Which biaxial strain in the (11-20) plane gives MoN (NiAs type) a mean nearest-neighbour distance of 2.1744 Å, within 0.0020 Å? Calculations with PBE in VASP settle this. We pick the answer from -2.25, -1.5, -0.75 and 0 %, because those are the only settings we can run.

The first run, at 0 %, gives 2.1794 Å. So far the result is too high. We know that stretching a crystal usually moves its atoms apart, so the next run uses -0.75 % and gives 2.1696 Å. No setting reaches 2.1744 Å within the tolerance. The target lies between the results for -0.75 % and 0 %, but neither comes close enough. The closest is -0.75 %, with 2.1696 Å. A straight line between the two results reaches 2.1744 Å at about -0.38 %.